For Li2O (antifluorite), the pressure is sought at which the elastic constant C11 equals 235.59 GPa to within 2.00 GPa. The calculations use PBEsol in VASP 6.6.1. Only the settings 0, 2.5, 5 and 10 GPa are available for runs.

A first run is made at 0 GPa. It gives 209.80 GPa.

The first value, obtained at the extreme setting, falls short of the target. Only one side is left open, and the next run, with 5 GPa, gives 234.74 GPa.

This meets the target: at 5 GPa, the value is 234.74 GPa. In all, two runs were made.